Biaxial strain in the (0001) plane as a handle on the volume per atom of Al4B4As3PN4 (P-6m2)

We look for the biaxial strain in the (0001) plane that gives Al4B4As3PN4 (P-6m2) a volume per atom of 15.129 Å³, within 0.060 Å³, using PBE+D3(BJ) calculations in the unnamed code. Runs can only be set up at the following settings: 0, +1.5, +3 and +4.5 %.

The first run, at 0 %, gives 14.697 Å³. So far the result is too low, and it is known that stretching a crystal usually gives it more volume. The search therefore continues with +1.5 % and obtains 15.110 Å³. Since this is within the tolerance, no further runs are needed. In total the search took two runs.